The transverse speed of sound of crystals that contain zinc: locating a chosen value

Which of 8 crystals that contain zinc has a transverse speed of sound of 1.880 km/s, within 0.030 km/s? The transverse speed of sound is calculated with Stillinger-Weber in LAMMPS 22 Jul 2025 for one candidate at a time.

Listed below is the volume per atom of each candidate, taken from earlier calculations.

```
candidate	structure	volume per atom (Å³)
Zn2SeS	P3m1	21.4
Zn2CdTe2Se	I-4m2	28.1
ZnCdHgTe3	P1	31.9
ZnCd2Hg3Te3Se3	Cm	29.8
ZnHg2S3	P3m1	23.2
Zn5Te4Se	Imm2	27.2
Zn3CdHg2S6	Cm	22.3
Zn2HgS3	I-4m2	21.5
```

Earlier results for crystals that contain zinc show that those with a larger volume per atom mostly have a lower transverse speed of sound, which guides the choice among these candidates. The search starts with ZnCd2Hg3Te3Se3, which gives 1.715 km/s. Next, because the value is too low, comes Zn5Te4Se, whose volume per atom of 27.2 Å³ is smaller. Its result is 2.097 km/s. A straight line through the last two results puts the target at a volume per atom of about 28.7 Å³. Of those left, Zn2CdTe2Se comes nearest (28.1 Å³), and it gives 2.049 km/s. The search ends here without a suitable crystal. Its guiding rule, applied to the results obtained so far, points to a volume per atom between 28.1 Å³ and 29.8 Å³, yet no remaining candidate lies in this interval. Closest was ZnCd2Hg3Te3Se3, with 1.715 km/s.